We look for a maximum zone-centre phonon frequency without LO shift of 244 cm⁻¹, within 20 cm⁻¹, among 9 crystals that contain aluminium. The candidates are calculated one after the other with SevenNet-l3i5, run in SevenNet 0.13.0.

The mean atomic mass of every candidate is known beforehand and is shown below.

```
candidate,structure,mean atomic mass (u)
AlRu2W,Heusler,103.24
ScAlGaInSe6,R3,73.03
ScAlSe3,P6_3/mmc,61.77
Ti3Nb3Al2C4,P3m1,43.69
NbAl,P-3m1,59.94
ZnAlAu,half-Heusler,96.44
AlFeN2O8,C2,19.90
TaAl,P-3m1,103.97
Al7Co4Rh3,P3m1,52.38
```

In earlier results for crystals that contain aluminium, crystals with a higher mean atomic mass mostly show a lower maximum zone-centre phonon frequency without LO shift. The choice of candidate follows this trend. We begin with Al7Co4Rh3. Its maximum zone-centre phonon frequency without LO shift comes out as 426 cm⁻¹. Too high. To bring the value down, we move to a higher mean atomic mass. The next candidate is ScAlSe3 with 61.77 u, and it gives 339 cm⁻¹. A linear estimate from the last two results points to a mean atomic mass of about 72.02 u. Among the remaining crystals, ScAlGaInSe6 is closest at 73.03 u, and it yields 257 cm⁻¹. That is close enough to 244 cm⁻¹, and the search ends with this crystal.